**Finding the biaxial strain in the (100) plane that gives Ba2HfTiO6 (P4/mmm) the wanted mean nearest-neighbour distance**

At which biaxial strain in the (100) plane does the mean nearest-neighbour distance of Ba2HfTiO6 (P4/mmm) come to 2.203 Å, within 0.001 Å? Calculations with PET-OMat-S in UPET 0.3.1 answer this. The settings that can be run are 0, +0.5, +1 and +1.5 %, and nothing in between.

The search begins at 0 %, which gives 2.196 Å.

So far the result is too low, and it is known that stretching a crystal usually moves its atoms apart. The search therefore continues with +1 % and obtains 2.203 Å. The target of 2.203 Å is now met within the tolerance, and the search is complete.